The task is to find the strain along [001] under uniaxial stress that gives Ba2TaRuO6 (Fm-3m) a density of 7.830 g/cm³, to within 0.008 g/cm³. The runs use PET-OMat-S in UPET. Calculations are available only at the following settings: 0, +1, +2 and +3 %.

At 0 %, the result is 7.928 g/cm³. The value so far is too high. Since stretching a crystal usually lowers its density, the next run moves to +1 %, which gives 7.893 g/cm³. The linear estimate from the last two runs is about +2.8 %. We take +3 %, the nearest setting available, and obtain 7.815 g/cm³. The results at +1 % and +3 % enclose the target. A run at +2 % gives 7.856 g/cm³. No setting meets the tolerance. The target of 7.830 g/cm³ lies between the results for the neighbouring settings +2 % and +3 %, but neither is close enough. The nearer one is +3 %, with 7.815 g/cm³. A straight line between the two results reaches the target at about +2.6 %.

For reference, the runs are repeated below in the sequence in which they were performed.

```
strain (%)  density (g/cm³)
0                     7.928
1                     7.893
3                     7.815
2                     7.856
```